This search covers 15 films that contain aluminium. The target is a surface energy of 1.10 J/m², within 0.03 J/m², and each candidate gets its own EAM run in LAMMPS. Earlier calculations give the mean nearest-neighbour distance of each candidate. They are listed below.

| candidate | crystal structure | film | mean nearest-neighbour distance (Å) |
|---|---|---|---|
| MgAl(001) | P2/m | 15.1 Å | 2.87 |
| Al3Co(11-20) | R-3m | 7.0 Å | 2.50 |
| Al2CuAg2(010) | Immm | 3.9 Å | 2.72 |
| TiTaAl8(110) | P2/m | 10.2 Å | 2.76 |
| Al2Cu(100) | C2/m | 11.9 Å | 2.62 |
| TaAl3(100) | I4/mmm | 5.8 Å | 2.74 |
| AlCu2Ag2(11-20) | R3m | 7.0 Å | 2.62 |
| TaAl(11-20) | WC type | 7.3 Å | 2.74 |
| Al2Ni(11-20) | P-3m1 | 11.1 Å | 2.46 |
| Al4Ag3(100) | C2/m | 5.7 Å | 2.81 |
| Al3Cu2(101) | I4/mmm | 10.9 Å | 2.55 |
| Al4Cu(110) | I4/mmm | 6.0 Å | 2.62 |
| Al5CoNi4(110) | P4/m | 4.6 Å | 2.44 |
| Al2Co(10-10) | P-3m1 | 9.5 Å | 2.49 |
| ZrAl3(100) | I4/mmm | 8.0 Å | 2.88 |

For films that contain aluminium, those with a larger mean nearest-neighbour distance mostly have a lower surface energy. We use this to choose the next candidate.

1. The first candidate is AlCu2Ag2(11-20). Its surface energy comes out as 1.26 J/m².
2. This is too high, so we pick a crystal with a larger mean nearest-neighbour distance: Al2CuAg2(010), at 2.72 Å. It gives 1.17 J/m².
3. A line through the last two points suggests a mean nearest-neighbour distance of roughly 2.80 Å. Among those left, Al4Ag3(100) is closest at 2.81 Å and gives 1.06 J/m².
4. The linear estimate is a mean nearest-neighbour distance of about 2.78 Å. The closest remaining candidate is TiTaAl8(110), at 2.76 Å, which gives 1.11 J/m².

The result meets the target of 1.10 J/m², so this is our crystal.